### Lattice parameter a of Y2Ti2S2O5 (I4/mmm) as a function of pressure

At which pressure does the lattice parameter a of Y2Ti2S2O5 (I4/mmm) reach 3.6996 Å, within 0.0040 Å? Calculations with PBEsol in VASP 6.6.1 answer this. Runs are available only at 0, 4, 8 and 12 GPa.

The first run, at 12 GPa, gives 3.6774 Å. So far the value was too low. The next setting, 4 GPa, lies on the side indicated by the fact that pressure usually shortens the lattice parameters. Its result was 3.7273 Å. A straight line through the last two runs reaches the target at about 8.4 GPa. The nearest available setting, 8 GPa, gives 3.7013 Å. This lies within the tolerance of the target, so the search ends.